The aim of this search is a surface energy of 0.624 J/m² within 0.030 J/m² among 10 films that contain silver. The surface energy of each candidate was calculated individually with MACE-MPA-0+D3(BJ) in MACE. From earlier calculations, I have the following values of mean nearest-neighbour distance for the candidates.

| candidate | crystal structure | film | mean nearest-neighbour distance (Å) |
|---|---|---|---|
| Ag2O(111) | Pn-3m | 5.4 Å | 2.09 |
| NaSc2AgO4(010) | C2/m | 6.4 Å | 2.05 |
| AgBiS2(11-20) | R-3m | 4.0 Å | 2.54 |
| RhAgO2(10-10) | P6_3/mmc | 5.3 Å | 2.02 |
| LaAgO2(11-20) | P6_3/mmc | 3.8 Å | 2.10 |
| InAgS2(110) | I-42d | 4.1 Å | 2.44 |
| InCdAgSe3(010) | Cm | 8.5 Å | 2.59 |
| AgP2(001) | P2_1/c | 10.7 Å | 2.26 |
| NaAgO(110) | I4/mmm | 6.6 Å | 2.16 |
| AgCl(001) | rock salt | 5.4 Å | 2.77 |

To choose among the candidates, I relied on earlier results for films that contain silver: in these, the surface energy is mostly lower where the mean nearest-neighbour distance is larger. The surface energy of InCdAgSe3(010), the first candidate, is 0.429 J/m². To raise the result, I turned to InAgS2(110), which has a smaller mean nearest-neighbour distance of 2.44 Å. Its result is 0.520 J/m². Drawing a straight line through the two most recent results gives a mean nearest-neighbour distance of roughly 2.27 Å. I therefore calculated AgP2(001) (2.26 Å), the nearest candidate left, and obtained 1.198 J/m². I stopped the search at this point. The results and the search rule put the wanted mean nearest-neighbour distance between 2.26 Å and 2.44 Å, but no untried candidate lies in this interval. Of the crystals I computed, InAgS2(110) came closest, at 0.520 J/m².